Our goal is a mean nearest-neighbour distance of 2.189 Å, within 0.030 Å, and the candidates are 14 crystals that contain carbon. Each is calculated separately with AM05 using Quantum ESPRESSO 7.5.

The mean atomic mass is already known for every candidate, and the table below lists it.

| candidate | mean atomic mass (u) |
|---|---|
| Rb2PtC2 (P-3m1) | 78.01 |
| SiC (zinc blende) | 20.05 |
| Sc3SnC (Pm-3m) | 53.12 |
| ScNbC2 (R-3m) | 40.47 |
| Si2CO6 (C2) | 18.24 |
| MoSiC2 (P-4m2) | 37.01 |
| ZrNbC2 (R-3m) | 52.04 |
| GeSiC2 (P-4m2) | 31.18 |
| KSrCO3F (P-6m2) | 29.39 |
| TaMoCO (P3m1) | 76.23 |
| CO2 (P3_121) | 14.67 |
| NbVC (P3m1) | 51.95 |
| ZrSiC2 (P3m1) | 35.83 |
| HfSiC2 (P-4m2) | 57.65 |

For crystals that contain carbon, earlier results suggest that the mean atomic mass and the mean nearest-neighbour distance tend to rise together: a higher mean atomic mass mostly comes with a larger mean nearest-neighbour distance. This guides the choice of candidates.

1. The first candidate is CO2, and its mean nearest-neighbour distance comes out as 1.391 Å.
2. Being below the target, the result points toward a higher mean atomic mass, so we calculate TaMoCO (76.23 u) and find 2.164 Å.

Because this result meets the target of 2.189 Å within the tolerance, this crystal is the one the search was after.